Share of Al replaced by Sc needed for a given lattice parameter a of Al3GaO6 (R3)

The question is at which share of Al replaced by Sc the lattice parameter a of Al3GaO6 (R3) reaches 5.006 Å, within 0.020 Å. Calculations with SevenNet-0 in SevenNet answer it. Runs are available only at 0, 33.3, 66.7 and 100 %.

Starting at 100 %, the calculation gives 5.289 Å. The starting setting was the most extreme one available. Its value exceeded the target. Settings on the far side do not exist, so the search moved the other way. With 66.7 %, the value is 5.163 Å. A straight line through the last two runs reaches the target at about 25 %. The nearest available setting is 33.3 %. It gives 5.018 Å. The target of 5.006 Å is reached within the tolerance. The search ends here after three runs.